We look for a crystal among 11 crystals that contain boron with an elastic constant C11 of 124 GPa. A result within 10 GPa counts. Each candidate is calculated on its own with PET-OMAD-S in UPET. The table below lists the formation energy of each candidate. These values come from earlier calculations.

| candidate | structure | formation energy (eV/atom) |
|---|---|---|
| TiB12C2 | R-3m | -0.0672 |
| B2PN | P3m1 | -0.3533 |
| In2BSb2P | P3m1 | 0.2170 |
| AlBP2 | R3m | -0.2188 |
| GaBSb2 | P-4m2 | 0.2450 |
| AlBSbP | R3m | -0.0886 |
| GaB3As2N2 | P3m1 | -0.0529 |
| ScB3N4 | P-43m | -0.7903 |
| Si2BP | I-42d | -0.1919 |
| GaB2SbP2 | P3m1 | 0.0220 |
| Ga3InB2As6 | P3m1 | 0.0322 |

I used a trend from earlier results for crystals that contain boron. In these, a higher formation energy mostly comes with a lower elastic constant C11.

We start with ScB3N4. The result is 423 GPa.

The value is too high, so the next crystal needs a higher formation energy. We try AlBSbP (-0.0886 eV/atom) and get 163 GPa.

Fitting a straight line to the last two results, we expect the target at a formation energy of about 0.0167 eV/atom. The best match left is GaB2SbP2, with 0.0220 eV/atom. This gives 193 GPa.

GaB2SbP2 did not behave as expected. Its result is further from the target. This shows that formation energy is not the only factor. We keep searching. Since the result is too high, we look for a higher formation energy. In2BSb2P has 0.2170 eV/atom. Its result is 85 GPa.

This is too low. So we pick a crystal with a lower formation energy: Ga3InB2As6, with 0.0322 eV/atom. It gives 121 GPa.

The value is close enough to 124 GPa. This crystal is the answer.